### Dependence of the lattice parameter c of CrNiTe2 (P-3m1) on share of Te replaced by Sb

The share of Te replaced by Sb required for CrNiTe2 (P-3m1) to have a lattice parameter c of 5.5429 Å, within a tolerance of 0.0030 Å, is found through a series of PET-OMat-S calculations in UPET. Runs can be carried out at 0, 5.56, 8.33 and 16.67 %, and at no other setting.

The search begins at 0 %, where the result is 5.6075 Å. The value from the first run, made at the end of the available range, is too high. The search accordingly moves to the settings that remain on one side, beginning with 5.56 %, which gives 5.5831 Å. A straight line through the last two runs reaches the target at about 14.7 %. The nearest available setting is 16.67 %, which gives 5.5441 Å. With the result inside the tolerance, the search is complete after three runs.

All runs described above appear in the table below, in the order of their execution.

```
share replaced (%)   c (Å)
0                   5.6075
5.56                5.5831
16.67               5.5441
```